Using VASP with PBEsol, we go through 12 crystals of space group I-42d, one at a time, to find a volume per atom of 31.12 Å³ within 0.80 Å³. Here are the candidates together with their known mean atomic mass.

| candidate | mean atomic mass (u) |
|---|---|
| CdGeN2 | 53.3 |
| MgTiN2 | 25.0 |
| NaGaS2 | 39.2 |
| In2AsP | 83.9 |
| CuSbN2 | 53.3 |
| ZrSe2 | 83.1 |
| CsInS2 | 78.0 |
| MgGeN2 | 31.2 |
| NaGaSe2 | 62.7 |
| Al2AsP | 40.0 |
| Ga2AsP | 61.3 |
| MgSiAs2 | 50.6 |

We let earlier results for crystals of space group I-42d guide the choice. In those, the ones with a higher mean atomic mass mostly have a larger volume per atom. Our first calculation is for NaGaS2, and it gives a volume per atom of 22.43 Å³. We need to go up, so we try a higher mean atomic mass: NaGaSe2 at 62.7 u, which gives 26.12 Å³. That is too low, so the next candidate should have a higher mean atomic mass: CsInS2, with 78.0 u. It gives 31.41 Å³. With this result within the tolerance, we have found our crystal after three runs in total.